Which of 11 crystals that contain platinum had a density of 14.81 g/cm³, within 0.50 g/cm³? To find out, we calculated the density of one candidate at a time, using r2SCAN in the unnamed plane-wave code. Before starting, we collected the known mean atomic mass of each candidate in a table.

| candidate | mean atomic mass (u) |
|---|---|
| LaYGa4Pt4 (P4mm) | 129 |
| Pt3RuSiGe3 (Pm) | 117 |
| CsRb3Pt2Cl12 (P-4m2) | 67 |
| Zr2Hf4Ni3Pt3Ge6 (Pmm2) | 116 |
| Ni3PtW (Cm) | 111 |
| NiPt2 (I4/mmm) | 150 |
| VPt4 (I4/m) | 166 |
| ZnPt (P4/mmm) | 130 |
| TaPt5 (C2/m) | 193 |
| Pt2Ge (I4/mmm) | 154 |
| Pd2PtRuSi8 (Pmm2) | 61 |

Among crystals that contain platinum, a higher mean atomic mass had mostly gone together with a higher density in earlier results. This pattern helped us decide which candidate to try. Our first calculation was for LaYGa4Pt4, which gave 11.34 g/cm³. The last value was too low, so we looked for a higher mean atomic mass. With 154 u, Pt2Ge fit, and it gave 15.43 g/cm³. From a linear estimate through the last two points, the target lay near a mean atomic mass of 150 u. The nearest candidate left was NiPt2, with 150 u. Its result was 17.91 g/cm³. The result for NiPt2 moved away from the target, against the rule of thumb. So the mean atomic mass was not all that mattered. We continued the search. Since the value was too high, the next candidate needed a lower mean atomic mass. We took ZnPt (130 u), which gave 15.28 g/cm³. This crystal met the target of 14.81 g/cm³ within the tolerance, so we stopped.